This report covers a search among 11 crystals of space group Pnma for a volume per atom of 13.809 Å³ within 0.700 Å³. Each candidate is calculated separately with r2SCAN+rVV10 in the unnamed plane-wave code. The known mean atomic mass of each candidate is listed below.

| candidate | mean atomic mass (u) |
|---|---|
| BaCl2 | 69.4 |
| BaF2 | 58.4 |
| SnSe | 98.8 |
| Sc2Se3 | 65.4 |
| TiPtSi | 90.3 |
| SnSeO4 | 43.6 |
| HfPdSi | 104.3 |
| In2Se3 | 93.3 |
| NaMgF3 | 20.9 |
| NiSi | 43.4 |
| MoAs | 85.4 |

Earlier results for crystals of space group Pnma show that those with a higher mean atomic mass mostly have a larger volume per atom. This guides the choice of candidates.

Run 1: Sc2Se3, 20.976 Å³. This is too high, so a crystal with a lower mean atomic mass is next: NiSi, with 43.4 u. It gives 11.815 Å³. Linear estimate from the last two points: mean atomic mass about 48.2 u. The closest remaining candidate is SnSeO4, at 43.6 u, which yields 15.178 Å³. Search stopped. Judging by the results and the rule that guided the search, the mean atomic mass of the wanted crystal should lie between 43.4 u and 43.6 u. None of the candidates left untried has a mean atomic mass in that range. The closest result came from SnSeO4, at 15.178 Å³. In total, three runs were made.